This work finds, by rVV10 calculations with the unnamed code, the strain along [11-20] under uniaxial stress for which the uniaxial stress of SiS2 (CdI2 type) equals 1.758 GPa to within 0.200 GPa. Runs are available at -1, -0.5, +0.5 and +1 % and at no intermediate values.

Starting from -0.5 %, the result is -0.893 GPa. The value so far is too low. Since more stretching needs more tensile stress, the next run uses +0.5 % and gives 0.851 GPa.

From a straight line through the two latest results, the target lies near +1.02 %. We use +1 %, the closest setting, and obtain 1.664 GPa. Since this matches the target of 1.758 GPa within the tolerance, no further runs are needed.